Target: a density of 10.41 g/cm³ for CuRh (WC type), within 0.02 g/cm³. The setting varied is biaxial strain in the (0001) plane, and each run uses CHGNet 0.3.0 in the chgnet package. Runs can be performed only at -2, -1, 0, +1 and +2 %.

First run: 10.34 g/cm³ at +1 %. The value so far is too low. Since stretching a crystal usually lowers its density, the next setting is -1 %, which gives 10.52 g/cm³.

From the last two runs, a linear estimate places the target at roughly +0.2 %. The run at 0 %, the nearest setting, yields 10.42 g/cm³. That is close enough to 10.41 g/cm³, and the search finishes here.